Selection of a crystal by ionisation energy from films that contain silicon

To find which of 15 films that contain silicon reaches an ionisation energy of 5.71 eV to within 0.09 eV, candidates were calculated in turn using PBEsol as implemented in VASP 6.6.1.

Values of the band gap from earlier calculations are available for all candidates and are given in the table.

| candidate | crystal structure | film | band gap (eV) |
|---|---|---|---|
| Cd2Si2AsP3(11-20) | – | 8 Å, As at the surface | 0.48 |
| K2SiF6(110) | Fm-3m | 8.6 Å | 6.87 |
| Si3GeC2(100) | Imm2 | 6.2 Å | 0.39 |
| MgSiN2(11-20) | R3m | 9.2 Å | 1.57 |
| SiGe2Sn(100) | Pmn2_1 | 10.3 Å, H-capped | 0.86 |
| Li4SiGeO6(010) | Cm | 4.7 Å | 4.05 |
| MgSiP2(010) | Pna2_1 | 8.1 Å | 1.54 |
| Si5Ge(100) | Imm2 | 7.7 Å, H-capped | 1.08 |
| Al2Ga2SiO8(001) | C2/m | 22.4 Å | 1.76 |
| SiN2(001) | Pa-3 | 4.4 Å | 2.90 |
| ZnSiN2(11-20) | P3m1 | 7.6 Å | 1.09 |
| Si2Ge2PN3O2(100) | – | 10 Å, P at the surface | 1.92 |
| Al2Si2O7(001) | C2/c | 4.4 Å | 3.81 |
| SiGe(10-10) | wurtzite | 13.5 Å, H-capped | 0.61 |
| BeSiAs2(110) | I-42d | 15.1 Å | 0.28 |

Among films that contain silicon, a larger band gap has in earlier results mostly gone with a higher ionisation energy, which served as a guide in choosing the next candidate.

For MgSiN2(11-20), the first crystal calculated, the ionisation energy is 4.74 eV. Since the value falls short of the target, the next candidate is SiN2(001), whose band gap is larger at 2.90 eV. Its result is 5.72 eV. Its result meets the target of 5.71 eV within the tolerance, which identifies it as the crystal sought.